# The substitution energy of carbon-doped crystals: a screening study

Which of 13 carbon-doped crystals has a substitution energy of 3.51 eV, within 0.10 eV? We calculate the substitution energy with PBE in the unnamed plane-wave code, one candidate at a time. From earlier calculations we already know the change in volume per atom of every candidate, as the following table shows.

| candidate | crystal structure | defect | change in volume (%) |
|---|---|---|---|
| Ti4SN4O | Cm | C-doped, cell of 30 atoms | 1.37 |
| Ga3As2P | P3m1 | C-doped, +0.5% biaxial strain in the (0001) plane, cell of 24 atoms | -1.32 |
| AlGaAsN | Pmm2 | C-doped, cell of 32 atoms | 0.45 |
| AlGa3In2N6 | P3m1 | C-doped, cell of 36 atoms | 0.69 |
| MoN | P6_3mc | C-doped, cell of 32 atoms | 0.18 |
| Mg2SiSnN4 | I-4 | C-doped, cell of 40 atoms | 0.89 |
| Zr3Hf3N4O6 | Cm | C-doped, cell of 32 atoms | 0.62 |
| Mo3B | Cmcm | C-doped, cell of 24 atoms | -0.54 |
| SiGe7 | P-43m | C-doped, cell of 64 atoms | -2.03 |
| ScInN2 | P4/mmm | C-doped, cell of 32 atoms | 0.53 |
| Hf3ZnN | Cmcm | C-doped, cell of 30 atoms | 0.56 |
| GaN | zinc blende | C-doped, cell of 32 atoms | 0.68 |
| ZrB2 | P6/mmm | C-doped, cell of 24 atoms | -0.98 |

Earlier results for carbon-doped crystals show that those with a larger change in volume per atom mostly have a higher substitution energy, and we use this to guide the choice.

1. C-doped ScInN2 is the first candidate. Its result is 3.21 eV.
2. The result is too low. Going to a larger change in volume per atom leads us to C-doped Mg2SiSnN4 (change in volume per atom 0.89 %), with a result of 3.56 eV.

With this result inside the tolerance, the search stops here, after two runs.